At what biaxial strain in the (001) plane does the in-plane stress of HfSiSe (P4/nmm) reach -4.918 GPa, within 0.500 GPa? Calculations with PBEsol in VASP were used to find out. Bear in mind that we can only look at -2, -1, +1 and +2 %, since those are the settings for which runs can be done here.

At -1 %, the starting point, the result is -2.303 GPa. The value so far is too high. Since more stretching needs more tensile stress, the next setting to try is -2 %, which gives -4.972 GPa.

This is within the tolerance of the target, so the search stops here after two runs. An interpolation between the runs puts the point where the value equals -4.918 GPa at about -1.98 %.